**Screening crystals that contain indium by mean nearest-neighbour distance: a guide for beginners**

Here we search among 13 crystals that contain indium for a crystal with a mean nearest-neighbour distance of 3.110 Å, give or take 0.030 Å. Each candidate is calculated separately with SCAN in VASP.

The following table lists the candidates together with their mean atomic mass, which is already known.

```
candidate	mean atomic mass (u)
In2Sn (antifluorite)	116.1
Ga2In2As3P (P3m1)	78.1
InGe (CsCl type)	93.7
LiInO2 (R-3m)	38.4
InHgO2 (P6_3/mmc)	86.9
AlGaIn2N4 (I-4)	47.8
Al3Ga2InP6 (Cm)	43.4
InAlSb2 (R3m)	96.3
GaInSe2 (P4/mmm)	85.6
AlIn5P6 (P-4m2)	65.6
AlGa3In2As6 (P31m)	76.3
GaInAs2 (P-4m2)	83.6
In2SbAs (P-4m2)	106.6
```

A helpful pattern comes from earlier results for crystals that contain indium: when the mean atomic mass is higher, the mean nearest-neighbour distance is mostly larger too. We use this to decide where to look. To get started, we calculate InAlSb2 and obtain 2.707 Å. The result is too low. Following our rule, we turn to In2Sn, which has a higher mean atomic mass of 116.1 u, and obtain 3.091 Å. With this result we have found the crystal we were after, and no further calculations are needed. In total, the search for 3.110 Å took two runs.